Search for the pressure that gives InB3As2N2 (R3m) the wanted density

Calculations with LDA (CP2K 2026.2) were used to establish which pressure brings the density of InB3As2N2 (R3m) to 5.65 g/cm³, with a tolerance of 0.03 g/cm³. Only the settings 0, 4, 8, 12 and 16 GPa were accessible in the calculations.

At 8 GPa, the initial value is 5.92 g/cm³. It is known that pressure raises the density. With the current value too high, 4 GPa is chosen next and yields 5.78 g/cm³. A linear estimate from the last two points puts the target near 0.3 GPa, so the next run is at 0 GPa, the closest available setting. It yields 5.64 g/cm³. This lies within the tolerance, so the search ends here.